Looking through crystals of space group I-42m that contain sulfur for a given minimum direct gap

The question is which of 14 crystals of space group I-42m that contain sulfur has a minimum direct gap of 2.20 eV, within 0.06 eV. I calculated the minimum direct gap for one candidate at a time, with HSE06@PBE in GPAW. The geometries come from an earlier relaxation with PBEsol. That is not the method behind the values here.

The mean atomic mass is already known for each candidate. Here it is:

```json
[
  {"candidate": "LiAg2PS4", "mean atomic mass (u)": 48},
  {"candidate": "Li2ZnSnS4", "mean atomic mass (u)": 41},
  {"candidate": "KAg2PS4", "mean atomic mass (u)": 52},
  {"candidate": "CsAg2PS4", "mean atomic mass (u)": 63},
  {"candidate": "Zr3HfS8", "mean atomic mass (u)": 59},
  {"candidate": "SrLi2SnS4", "mean atomic mass (u)": 44},
  {"candidate": "Li3PS4", "mean atomic mass (u)": 23},
  {"candidate": "Na2CdSnS4", "mean atomic mass (u)": 51},
  {"candidate": "ZnGa2S4", "mean atomic mass (u)": 48},
  {"candidate": "NaAg2PS4", "mean atomic mass (u)": 50},
  {"candidate": "Hf3SnS8", "mean atomic mass (u)": 76},
  {"candidate": "LiGa2AgS4", "mean atomic mass (u)": 48},
  {"candidate": "ZnAg2SnS4", "mean atomic mass (u)": 66},
  {"candidate": "KNa2SbS4", "mean atomic mass (u)": 42}
]
```

For crystals of space group I-42m that contain sulfur, earlier results link the two properties in opposite directions. Those with a higher mean atomic mass mostly have a smaller minimum direct gap. I picked candidates on that basis.

LiAg2PS4 came first. Its minimum direct gap is 2.95 eV. The value is too high. Next came CsAg2PS4, with a higher mean atomic mass of 63 u. That gives 2.85 eV. The result is above the target. I moved to a crystal with a higher mean atomic mass, Hf3SnS8 with 76 u. It comes out at 2.23 eV. This is the one. The search among the crystals stops here.